For a set of 11 crystals that contain strontium, a candidate with a Young's modulus of 206.7 GPa, within 7.0 GPa, was sought. The calculations were performed with MACE 0.3.16 and MACE-MPA-0, one candidate at a time. For each candidate, the formation energy obtained in earlier calculations is summarized in the table below.

| candidate | structure | formation energy (eV/atom) |
|---|---|---|
| Ba2SrPbO | P4/mmm | -1.43 |
| SrZrO3 | cubic perovskite | -3.35 |
| Sr3SiO | Pm-3m | -1.35 |
| SrCa2PbO | P4/mmm | -1.57 |
| SrAl2SnO6 | R3 | -2.65 |
| SrMgB8 | Pmn2_1 | -0.05 |
| Ba3SrHf4O12 | Im-3m | -3.52 |
| BaSrRu2O6 | P4/mmm | -1.88 |
| SrLaGa8 | C2/m | -0.47 |
| SrTiO3 | cubic perovskite | -3.30 |
| SrCaMg2O8 | P-1 | -1.93 |

Among crystals that contain strontium, a higher formation energy has been found in earlier results to go mostly with a lower Young's modulus, and the selection was guided accordingly.

Initially, SrCaMg2O8 was calculated, and its Young's modulus was found to be 103.8 GPa. The value being below the target, the next candidate was Ba3SrHf4O12, which has a lower formation energy (-3.52 eV/atom). It gave 233.8 GPa. A straight line through the last two results put the target at a formation energy of about -3.19 eV/atom. Of the candidates left, SrTiO3 came nearest, at -3.30 eV/atom, and gave 269.0 GPa. The result for SrTiO3 moved away from the target, contrary to the rule of thumb, which indicates that the formation energy is not the only factor. The search was nevertheless continued. A crystal with a higher formation energy was required, since the result was too high. For SrAl2SnO6, with -2.65 eV/atom, the calculation yielded 204.6 GPa. Since this result lies within the tolerance, the search was concluded with this crystal.